# Searching crystals of space group Pmm2 for a given density of states near the Fermi level

Target: density of states near the Fermi level equal to 0.835 states/eV per atom within 0.030 states/eV per atom, among 14 crystals of space group Pmm2. Method PBEsol, code VASP, one candidate per run.

Earlier calculations give the following mean nearest-neighbour distances for the candidates:

| candidate | mean nearest-neighbour distance (Å) |
|---|---|
| Ni2AgSn | 2.6476 |
| TaGeSnC | 2.2354 |
| AgPtMo2 | 2.7115 |
| LiZr2Hf | 3.0160 |
| WMoN2 | 2.1614 |
| SrHf7 | 3.0732 |
| MgCdB2C2 | 1.8900 |
| In2Ni3Cu3Sb2 | 2.4918 |
| TaRuPb2O6 | 2.0839 |
| HfW3Si4 | 2.5427 |
| Co2NiCu | 2.4466 |
| NiPtSiGe | 2.3574 |
| Sc2AlAuGe2 | 2.6466 |
| Cu5AgSn2 | 2.6378 |

Previous results for crystals of space group Pmm2 say that a larger mean nearest-neighbour distance mostly means a higher density of states near the Fermi level, at least within this group. The search relies on that. First candidate: MgCdB2C2, with a density of states near the Fermi level of 0.172 states/eV per atom. That is below target. Next is Cu5AgSn2, with a larger mean nearest-neighbour distance of 2.6378 Å. Result: 0.249 states/eV per atom. Too low, so next a crystal with a larger mean nearest-neighbour distance: SrHf7 (3.0732 Å), which gives 0.850 states/eV per atom. That is close enough to 0.835 states/eV per atom to be within the tolerance, so this crystal is the one sought.